**Choice of a crystal among films with (110) faces by ionisation energy**

Of 12 films with (110) faces, one is sought whose ionisation energy comes to 5.421 eV, within 0.050 eV. Each candidate is calculated in turn with PBEsol in GPAW. The band gap of each candidate is known from earlier calculations and is listed below.

```
candidate      crystal structure                     film  band gap (eV)
ZnCd2Te3(110)             Cmc2_1                    4.4 Å            2.4
InN(110)             zinc blende                    7.1 Å            0.6
NaF(110)               rock salt                   13.1 Å            5.0
GaCuS2(110)                I-42d                   11.3 Å            1.3
In2TeS(110)               Pmn2_1                    7.8 Å            0.8
Cd3Te2Se(110)                  –  14 Å, Se at the surface            1.0
CsTlICl(110)                P4mm                   10.2 Å            2.7
ZrSnS4(110)                 Imma                    7.7 Å            0.9
Si4PN3O2(110)                  –    9 Å, P at the surface            1.9
NaCl(110)              rock salt                   15.8 Å            4.4
GeO2(110)                 rutile                   15.7 Å            1.4
SnPbTe2(110)              P4/mmm                   12.7 Å            0.5
```

For films with (110) faces, earlier results link a larger band gap to a higher ionisation energy in most cases. The choice of the next candidate follows this trend. The first candidate is Cd3Te2Se(110), with an ionisation energy of 5.357 eV. To raise the result, a crystal with a larger band gap is taken: GaCuS2(110) (1.3 eV). Its result is 5.415 eV. This crystal meets the target of 5.421 eV within the tolerance and is the one that was looked for.